Finding the pressure at which ZnS (wurtzite) reaches a target lattice parameter a

The lattice parameter a of ZnS (wurtzite) depends on the pressure. Using PET-OMAD-S in UPET, we search for the setting that brings it to 3.766 Å, within 0.008 Å. The setup permits calculations at 0, 2.5, 5 and 10 GPa, and no other values can be chosen.

A first calculation is made at 0 GPa. The result is 3.782 Å.
It is known that pressure usually shortens the lattice parameters. With the present value too high, the search therefore continues with 5 GPa, and the result is 3.709 Å.
The target lies between the results at 0 GPa and 5 GPa, so the next run is made at 2.5 GPa, between them. It gives 3.743 Å.
Although the target of 3.766 Å lies between the results for 0 GPa and 2.5 GPa, which are adjacent among the available settings, neither is close enough. Setting 0 GPa comes closest, with 3.782 Å. Interpolating linearly, the target would be reached at about 1.0 GPa.